### Finding a crystal among crystals that contain nitrogen that has the wanted band gap

Which of these 9 crystals that contain nitrogen has a band gap of 3.06 eV, within 0.10 eV? The band gap is calculated with HSE06 in VASP, one candidate at a time. These calculations start from structures that were relaxed with r2SCAN beforehand. We already have the mean atomic mass for all candidates, as shown here:

| candidate | structure | mean atomic mass (u) |
|---|---|---|
| Al4GaIn3N8 | Cm | 39.6 |
| ScAl4InN6 | C2/m | 29.3 |
| ScAl5N6 | P3m1 | 22.0 |
| AlBN2 | R3m | 16.5 |
| Ge2SiN4 | Cc | 32.8 |
| Zr3TiN4O2 | Amm2 | 41.0 |
| Al4Ga3InN8 | Cm | 34.0 |
| Sc5In3N8 | P3m1 | 42.6 |
| Ba3NaN | P6_3/mmc | 89.8 |

The choice is guided by earlier results for crystals that contain nitrogen, where the band gap is mostly smaller when the mean atomic mass is higher.

A first calculation for ScAl5N6 gives a band gap of 4.32 eV. Since that is too high, we pick Al4GaIn3N8, whose mean atomic mass is higher at 39.6 u. Its result is 2.06 eV. From the last two results, a straight line suggests a mean atomic mass of roughly 31.8 u. We try Ge2SiN4 (32.8 u), the nearest remaining, and get 4.24 eV. The last two results, joined by a straight line, point to a mean atomic mass near 36.5 u. Of the remaining crystals, Al4Ga3InN8 fits best (34.0 u). Its result is 3.13 eV. This crystal is the one we were after, and the search ends.